To find the crystal among 12 crystals that contain molybdenum whose effective electron mass is 0.88 mₑ, within 0.05 mₑ, the candidates were calculated one by one with VASP 6.6.1 at the r2SCAN level. From earlier calculations, the band gap is available for every candidate, as shown in the following table.

```
candidate	structure	band gap (eV)
MoPbO4	I4_1/a	3.01
SrMoS4	I4_1/a	1.03
CaMoPb2O6	Fm-3m	2.10
WMoPb2O8	I-4	3.16
CsInMoS4	F-43m	0.99
BaMoSe4	I4_1/a	0.80
WMoO6	Amm2	1.77
BaWMoPbO8	I-4	3.85
Li2MoO4	spinel	4.31
CsAgMoS4	F-43m	2.07
Sr2CaMoO6	Fm-3m	2.45
ZnMoO4	I4_1/a	2.07
```

The choice of candidates was guided by earlier results for crystals that contain molybdenum, which show that those with a larger band gap mostly have a larger effective electron mass as well.

I started with WMoO6, and its effective electron mass comes out as 0.47 mₑ. Because the last result is too low, Sr2CaMoO6 was taken next, as its band gap of 2.45 eV is larger, and the calculation gives 0.90 mₑ. This meets the target of 0.88 mₑ within the tolerance, so the search ends with this crystal after two runs.